The pressure is adjusted until the lattice parameter b of TeSe5 (C2) lies within 0.02 Å of 4.15 Å. Each run uses PBE as implemented in CP2K. Runs could be carried out at 0, 1.5, 3 and 4.5 GPa and at no other setting.

A first calculation is made at 0 GPa. It yields 4.35 Å.

The last result was too high. The correction follows from the fact that pressure usually shortens the lattice parameters. The next run was made at 3 GPa. This gave 4.06 Å.

The last two runs suggest, by a linear estimate, a setting of about 2.1 GPa. The closest available one is 1.5 GPa. It gives 4.16 Å.

The target was 4.15 Å, and this result lies within the tolerance. The search therefore ends.